**What biaxial strain in the (0001) plane brings the strain normal to the plane of Al2Cu (P-3m1) to a target value**

To find the biaxial strain in the (0001) plane at which the strain normal to the plane of Al2Cu (P-3m1) comes to −0.98 % (within 0.10 %), I ran EAM calculations in LAMMPS. Runs were only possible at -2, -1, +1 and +2 %, so the answer is limited to those points.

At +1 %, the first calculation comes out at −0.52 %. So far the result is too high, and a crystal that is stretched in a plane usually gets thinner across it. That points to +2 %, and running it gave −1.04 %.

That matches −0.98 % within tolerance, so the search is done. To hit −0.98 % exactly, interpolation between runs suggests about +1.88 %.